**Tuning the lattice parameter c of Y2O3 (R-3c) by share of Y replaced by Lu**

The question is which share of Y replaced by Lu brings the lattice parameter c of Y2O3 (R-3c) to 14.760 Å, within 0.009 Å. It is answered by PBEsol calculations carried out with the unnamed plane-wave code. Runs are available at 0, 25, 75 and 100 % and at no intermediate or further settings.

The run at 25 % is the first and gives 14.893 Å. This is too high. Since one run does not show which direction to go, a second run is made at 75 %. It gives 14.799 Å.

A linear estimate based on the last two runs gives 96 %. This is rounded to the nearest available setting, 100 %, which gives 14.760 Å. The result is within the tolerance, which ends the search. In total, three runs were needed.